Screening crystals of space group R-3c for a target elastic constant C33

The question is which of 9 crystals of space group R-3c has an elastic constant C33 of 323 GPa, within 8 GPa. The elastic constant C33 is calculated with r2SCAN in the unnamed code, one candidate at a time.

Earlier calculations give the following formation energies for the candidates:

```
candidate	formation energy (eV/atom)
Ga2O3	-2.0698
GaBO3	-2.3436
In2O3	-1.8301
Al2O3	-3.3107
In2S3	-0.7680
Sc2O3	-3.8353
AlBO3	-2.9577
Ni2CuSn3	-0.1370
AlInO3	-2.4823
```

What helps in picking candidates is that, for crystals of space group R-3c, earlier results mostly pair a higher formation energy with a lower elastic constant C33.

1. Starting with AlBO3, the result is 354 GPa.
2. To bring the value down, the next candidate needs a higher formation energy. That is AlInO3, with -2.4823 eV/atom, which gives 324 GPa.

So this crystal is the one, found after two runs.